Question: which of 10 films with (001) faces that contain nitrogen has a density of states near the Fermi level of 0.45 states/eV per atom, within 0.02 states/eV per atom? The density of states near the Fermi level is calculated with PBEsol in the unnamed code, one candidate at a time. Earlier calculations give the mean nearest-neighbour distance of each candidate:

```
candidate     crystal structure                    film  mean nearest-neighbour distance (Å)
ZrTi4N5(001)               I4/m                   8.6 Å                                2.032
ScN(001)              rock salt                   8.9 Å                                2.171
LaNiBN(001)              P4/nmm                  22.1 Å                                1.890
Ti2CN(001)                 Pmmn                   6.0 Å                                2.009
HfN(001)              rock salt                   9.0 Å                                2.178
ZrN(001)              rock salt                   6.8 Å                                2.214
HfTi4N4(001)               I4/m                   6.3 Å                                2.042
TiN(001)              rock salt                  18.9 Å                                2.064
Ti2N(001)                rutile                   4.5 Å                                1.952
Th3Y2N5(001)                  –  13 Å, Y at the surface                                2.360
```

Earlier results for films with (001) faces that contain nitrogen show that those with a larger mean nearest-neighbour distance mostly have a lower density of states near the Fermi level. This guides the choice.

First candidate: HfTi4N4(001), with 0.40 states/eV per atom. Since the value is too low, the next candidate has a smaller mean nearest-neighbour distance: ZrTi4N5(001), with 2.032 Å. Result: 0.46 states/eV per atom. The search is over: this is the crystal sought. Total: two runs.